For MgZnPbS3 (Imm2), the question is which pressure gives a minimum direct gap of 2.86 eV, with a tolerance of 0.02 eV. The runs use PBE0@PBE in GPAW 26.7.0. Before these calculations, the structures were relaxed with a different method, PBE. Calculations are available only at 0, 2, 4 and 6 GPa.

The calculation at 0 GPa, the first in the series, gives 2.98 eV. The search began at the end of the range of settings, where the result came out too high. This leaves settings on one side only. With 2 GPa the calculation gives 2.91 eV. On a straight line through the last two runs, the target falls at roughly 3.4 GPa. The next run is therefore at 4 GPa, which gives 2.83 eV. Since 2 GPa and 4 GPa are neighbouring settings whose results bracket the target of 2.86 eV, and neither is within the tolerance, no setting fits. The best available is 4 GPa, giving 2.83 eV. Joining the two results by a straight line suggests about 3.3 GPa.

The table below lists all of these runs in the order in which they were made.

```
pressure (GPa)  minimum direct gap (eV)
0                                  2.98
2                                  2.91
4                                  2.83
```